We look for a crystal among 9 crystals of four elements whose formation energy is -1.729 eV/atom, to within 0.090 eV/atom. Each candidate is calculated in turn with PBEsol, using the unnamed code. Earlier calculations provide the mean nearest-neighbour distance for every candidate, as summarised below.

| candidate | mean nearest-neighbour distance (Å) |
|---|---|
| Cs4Sn4BrCl11 (Pm) | 2.83 |
| ZrTi5CrN7 (I4mm) | 2.05 |
| TiAlCuW (F-43m) | 2.66 |
| La2ScInO6 (P2_1/c) | 2.15 |
| Ba2TlRuO6 (Fm-3m) | 2.17 |
| Mn3Co2IrGe6 (Cmmm) | 2.45 |
| HfTiPb2O6 (P2_1/c) | 2.11 |
| Ti3CdNi3Si2 (Amm2) | 2.40 |
| TaNbGa2O8 (P2) | 1.92 |

In earlier results for crystals of four elements, crystals with a larger mean nearest-neighbour distance were mostly found to have a higher formation energy. This is taken into account when selecting the next candidate.

The first candidate is HfTiPb2O6, and its formation energy comes out as -2.457 eV/atom. This is too low, so a crystal with a larger mean nearest-neighbour distance is next: Ti3CdNi3Si2, whose mean nearest-neighbour distance is 2.40 Å. It gives -0.538 eV/atom. A straight line through the last two results places the target at a mean nearest-neighbour distance of about 2.22 Å. The closest remaining candidate is Ba2TlRuO6 (2.17 Å), which gives -1.739 eV/atom. This crystal is the one sought, and the search ends with three runs in total.